## Value of share of W replaced by Mn giving a required volume per atom for CoWP (Pnma)

For CoWP (Pnma), the share of W replaced by Mn is varied until the volume per atom is 11.586 Å³ within 0.050 Å³. All runs use PBE in VASP 6.6.1. The settings open to calculation are 0, 25, 50, 75 and 100 %, and no others.

Starting at 50 % gives 11.810 Å³. Too high, with no direction known from one run. A second run at 75 % yields 11.571 Å³. That is close enough to the target, so the search stops here.